Finding the strain along [0001] under uniaxial stress at which Mg2ZnO3 (P-3m1) reaches a target minimum direct gap

To answer at which strain along [0001] under uniaxial stress the minimum direct gap of Mg2ZnO3 (P-3m1) reaches 3.33 eV within 0.01 eV, runs with PBEsol in FLEUR MaX-R8.1 are carried out. Only the settings -3, -2, -1 and 0 % were available for the runs.

Starting at 0 %, the calculation gives 3.15 eV. Because the opening run already used the outermost setting and came out too low, the search could move in one direction only. The next run used -1 %, with the result 3.22 eV. Linear estimation from the last two runs gives about -2.6 %. Of the available settings, -3 % lies nearest, and it yields 3.34 eV. With this value inside the tolerance, the search is complete after three runs.